**The biaxial strain in the (0001) plane required for a chosen density in FeNi (R-3m)**

In this exercise, the biaxial strain in the (0001) plane is varied until the density of FeNi (R-3m) equals 8.13 g/cm³ within 0.02 g/cm³. The values are calculated with MACE-MPA-0 using MACE 0.3.16. Only the settings -1.6, -0.8, 0, +0.8 and +1.6 % may be used for runs. Intermediate values are not accessible.

The calculation at 0 %, our starting point, gives 8.32 g/cm³. We know from physics that stretching a crystal usually lowers its density. With the present value too high, the appropriate next setting is +1.6 %, and the calculation there gives 8.13 g/cm³. This lies within the tolerance of the target, and the search ends here after two runs.